# Pressure and the lattice parameter b of SO2 (Aea2)

At which pressure does the lattice parameter b of SO2 (Aea2) reach 5.710 Å, within 0.030 Å? HSE06+D3 calculations in VASP 6.6.1 answer this. Calculations are available only at 0, 1.5, 3 and 6 GPa.

A first calculation at 0 GPa yields 5.954 Å. So far the value is too high. It is known that pressure usually shortens the lattice parameters. Accordingly 3 GPa is tried next and yields 5.593 Å. The last two results, joined by a straight line, point to about 2.0 GPa. At 1.5 GPa, the nearest setting, the result is 5.722 Å. The result lies within the tolerance, and the search stops here.